Our aim is to find the biaxial strain in the (100) plane at which Al3CoNi (Imm2) has a strain normal to the plane of 0.49 %, within 0.09 %. To this end we carry out a series of PET-OMat-S calculations in UPET. We should keep in mind that runs are possible only at -1, -0.5, +0.5 and +1 %.

The first run, at +1 %, gives -0.82 %. To correct a value that is too low, we use the fact that a crystal that is stretched in a plane usually gets thinner across it. It points to +0.5 % as the next setting, for which we find -0.41 %. Fitting a straight line to the last two points, we expect the target at about -0.60 %, so the next run is at -0.5 %, the nearest available setting. It yields 0.44 %. Since this is within the tolerance of the target, the search ends at this point.